Adjustment of strain along [110] under uniaxial stress toward a set volume per atom for GeSn3C2 (I-4m2)

The volume per atom of GeSn3C2 (I-4m2) was to be brought to 19.46 Å³, within 0.01 Å³, by choosing the strain along [110] under uniaxial stress. Each run used PET-OMAD-S in UPET. Runs were possible only at -0.75, 0, +0.75 and +1.5 %.

The first run, at 0 %, gave 19.51 Å³.

The value so far was too high. Since stretching a crystal usually gives it more volume, the next run used -0.75 %, which gave 19.46 Å³.

As this lay within the tolerance, the search stopped here, having used two runs.